### Solving for the biaxial strain in the (001) plane at which MgCdPb2O4 (I4mm) reaches a target volume per atom

At which biaxial strain in the (001) plane does the volume per atom of MgCdPb2O4 (I4mm) come to 17.64 Å³, within 0.02 Å³? We answer this with r2SCAN+rVV10 calculations in the unnamed plane-wave code. The available settings are -0.8, 0, +0.8 and +1.6 %. No others can be used.

The first run is at 0 %. It gives 17.52 Å³.

The value so far is too low. We know that stretching a crystal usually gives it more volume. The next setting is therefore +0.8 %. It gives 17.63 Å³.

This is close enough. The search is complete after two runs.